The aim is to find the share of Mo replaced by W that brings the lattice parameter c of TaMo3CN3 (P3m1) to 11.5851 Å, within a tolerance of 0.0080 Å. The calculations are carried out with PBE in the unnamed plane-wave code. Calculations could be carried out only at the following settings: 0, 33.3, 66.7 and 100 %.

Starting at 0 %, the calculation yielded 11.4837 Å.

Since the first run already sat at the end of the range and fell short of the target, the only settings left to test are on the opposite side. Setting 66.7 % was taken next and gave 11.5807 Å. This result falls within the accepted tolerance around the target of 11.5851 Å. No further setting was tested.